YNbO4 (P2_1/c): strain along [001] under uniaxial stress required for a given band gap

This search determined the strain along [001] under uniaxial stress at which the band gap of YNbO4 (P2_1/c) equalled 2.152 eV within 0.007 eV, using PBE in VASP 6.6.1. The available settings were limited to -2.4, -1.2, 0, +1.2 and +2.4 %, and no runs were made at other values.

The search began at 0 %, where the calculation gave 2.168 eV. The result exceeded the target, but one run alone did not indicate the direction. A second run at +2.4 % gave 2.100 eV.

The runs at 0 % and +2.4 % enclosed the target. A run at +1.2 %, lying between them, gave 2.133 eV. 0 % and +1.2 % were neighbouring settings, and the target of 2.152 eV lay between their results, but neither result was within the tolerance. The closer one came from 0 %, with 2.168 eV. A straight line between the two results reached 2.152 eV at about +0.5 %.